**Screening crystals that contain selenium for a wanted band gap**

The question is which of 11 crystals that contain selenium reaches a band gap of 1.0 eV, to within 0.1 eV. Each candidate is calculated in turn using G0W0@r2SCAN in VASP. The calculations used crystal structures that had been relaxed beforehand with r2SCAN.

Below, the table lists the mean atomic mass of each candidate, which is already known.

| candidate | structure | mean atomic mass (u) |
|---|---|---|
| ZnSe | wurtzite | 72 |
| PtSnSe4 | Imma | 105 |
| Ge3Se4O2 | P1 | 63 |
| HgCdSe2 | Cm | 118 |
| ZnCd5Se6 | P3m1 | 92 |
| Zn2AlAgSe3S | Cm | 67 |
| Cu2HgSiSe4 | I-42m | 84 |
| Mg4Te3Se | Pm-3m | 70 |
| CdSe | zinc blende | 96 |
| CdSe | wurtzite | 96 |
| Ag2Se | Cmcm | 98 |

Earlier results for crystals that contain selenium show that those with a higher mean atomic mass mostly have a smaller band gap. This was used to guide the choice of the next candidate. The first candidate is ZnCd5Se6, and its band gap comes out as 1.5 eV. Too high, so a crystal with a higher mean atomic mass is tried: Ag2Se, at 98 u, which gives 1.2 eV. From a straight line through the last two results, the target should lie at a mean atomic mass of about 102 u. PtSnSe4, at 105 u, is the nearest of those left and gives 1.1 eV. This crystal is therefore the one the search was looking for.